## Setting the maximum zone-centre phonon frequency without LO shift of TiO2 (P4_2/mnm) by biaxial strain in the (100) plane

The aim is to find the biaxial strain in the (100) plane at which TiO2 (P4_2/mnm) has a maximum zone-centre phonon frequency without LO shift of 830.2 cm⁻¹ to within 2.0 cm⁻¹, using LDA in SIESTA. The settings open to us are limited to -3, -1.5, 0, +1.5 and +3 %.

The first run, at 0 %, gives 820.4 cm⁻¹. That is too low, and one run does not show which way to go, so we tried +3 % next, which gives 796.7 cm⁻¹. A straight line through the last two runs reaches the target at about -1.2 %. The nearest available setting is -1.5 %, which gives 826.0 cm⁻¹. Right direction, not far enough: the run at -3 % yields 830.7 cm⁻¹. Close enough to 830.2 cm⁻¹, so the search is complete. By interpolation, the value 830.2 cm⁻¹ itself lies at about -2.84 %.